**Among crystals that contain oxygen, a crystal with the wanted band gap**

This section searches 12 crystals that contain oxygen for one whose band gap is 1.87 eV, within 0.10 eV. Each candidate is calculated in turn with PBEsol in VASP.

Earlier calculations give the following mean nearest-neighbour distance for each of the candidates.

```
candidate   structure  mean nearest-neighbour distance (Å)
LaScAlBiO6        I-4                               2.0248
GaCuO2           R-3m                               1.8820
Ta2NbRuO8        Cmmm                               2.0025
LuScNb2O8          P2                               1.9484
AgNbO3          Fd-3m                               2.1171
LaAl3O6          P3m1                               1.9145
La3Al2FeO9     P4/mmm                               2.0406
Na2NbNO6          R32                               1.6742
GaPO4          P3_121                               1.5885
Zr4Al2CO         P312                               2.4363
NbVO5            Pnma                               1.7606
ZrHfO2           P321                               2.1586
```

Since earlier results for crystals that contain oxygen show that those with a larger mean nearest-neighbour distance mostly have a smaller band gap, the mean nearest-neighbour distance of each candidate offered a guide to where its band gap would lie.

The search starts with ZrHfO2, which gives a band gap of 0.00 eV. The result is too low. Turning to a smaller mean nearest-neighbour distance, the next candidate is GaCuO2 (1.8820 Å), which gives 0.93 eV. A straight line through the last two results puts the target at a mean nearest-neighbour distance of about 1.6024 Å. Of the candidates left, GaPO4 comes nearest (1.5885 Å), and it gives 4.58 eV. According to a straight line through the last two results, a mean nearest-neighbour distance of about 1.8064 Å should meet the target. The closest of the remaining crystals is NbVO5, with 1.7606 Å, which gives 1.92 eV. This matches the target of 1.87 eV, so the search stops with this crystal.